The question is at which thickness of a film with (110) faces the work function of LaIrP (I4_1md) reaches 3.39 eV, within 0.02 eV. Calculations with r2SCAN in the unnamed code answer it. No runs can be made at settings other than 4.4, 5.8, 7.3 and 8.7 Å.

The search starts at 4.4 Å. The result is 2.83 eV. Step one took the extreme setting. The value came out too low. This leaves settings on a single side. 5.8 Å is chosen next. The result is 3.13 eV. The last change helped but fell short. The next setting, 8.7 Å, lies further in the same direction. It gives 3.38 eV. The tolerance is met. The search concludes with three runs in total.